Sought: a crystal among 9 crystals that contain gallium whose effective electron mass is 0.08 mₑ, within 0.01 mₑ. The effective electron mass is obtained with PBE+D3(BJ) in CP2K 2026.2, for one candidate at a time. Values of the band gap from earlier calculations are given below for all candidates.

| candidate | structure | band gap (eV) |
|---|---|---|
| InGaZnO4 | R3m | 1.1 |
| AlGa2As3 | P6_3mc | 0.7 |
| GaAlP2 | R3m | 1.6 |
| GaAlAs2 | R3m | 0.8 |
| LuAl2GaO6 | R3 | 4.0 |
| AlGaO3 | R3m | 1.9 |
| AlGaInP3 | Imm2 | 1.5 |
| GaAlSb2 | R3m | 0.3 |
| GaAlN2 | R3m | 2.7 |

The choice was guided by earlier results for crystals that contain gallium, in which the effective electron mass is mostly larger where the band gap is larger.

The first candidate is AlGaO3, and its effective electron mass comes out as 0.29 mₑ. The last value lies above the target. Moving to a smaller band gap, AlGa2As3 (0.7 eV) is calculated, and 0.05 mₑ is obtained. The straight line through the two latest results indicates a band gap of about 0.8 eV. Among those left, GaAlAs2, at 0.8 eV, is nearest. It yields 0.06 mₑ. Since the value is too low, a candidate with a larger band gap is chosen. InGaZnO4 (1.1 eV) gives 0.18 mₑ. Outcome of the search: no match found. The interval from 0.8 eV to 1.1 eV in band gap was pointed to by the data and by the selection rule, and no untried candidate is located there. The closest value, 0.06 mₑ, belongs to GaAlAs2.